Question: which of 13 point defects in crystals that contain lead reaches a maximum gap near the Fermi level of 2.138 eV, within 0.080 eV? Candidates are taken one by one and calculated with PBEsol in the unnamed plane-wave code. From previous calculations, the changes in volume per atom of the candidates are:

```
candidate	crystal structure	defect	change in volume (%)
PbS	rock salt	Sc-doped, cell of 54 atoms	-1.12
PbTe	rock salt	Cd-doped, cell of 32 atoms	-1.12
BaSn2PbO6	Amm2	8.33% F	5.24
Pb3SeS2	P-3m1	8.33% Sb	-0.52
SnPb4Se5	R-3m	In-doped, cell of 30 atoms	-0.94
Si5PbN8	R-3m	O-doped, cell of 28 atoms	13.69
Pb6Te2Se3S	P3m1	Li-doped, cell of 36 atoms	-1.87
CaMo2PbO8	I-4	12.5% Cl	9.97
Sn2Pb4Te5Se	P3m1	Au-doped, cell of 36 atoms	-1.47
CaHf2PbO6	Imm2	La-doped, cell of 40 atoms	1.03
CdPb3Te4	R-3m	Ag-doped, cell of 32 atoms	-1.00
TiSnPb2O6	P4mm	In-doped, cell of 40 atoms	2.26
PbSe	rock salt	Gd-doped, cell of 32 atoms	-0.45
```

Earlier results for point defects in crystals that contain lead show that those with a larger change in volume per atom mostly have a larger maximum gap near the Fermi level. This guides the choice of the next candidate.

First calculated: Au-doped Sn2Pb4Te5Se, giving 0.233 eV.

The value falls short, so the next choice is CaMo2PbO8 with 12.5% Cl, with a larger change in volume per atom of 9.97 %. It comes out at 2.140 eV.

The result is within the tolerance. This is the crystal we were searching for.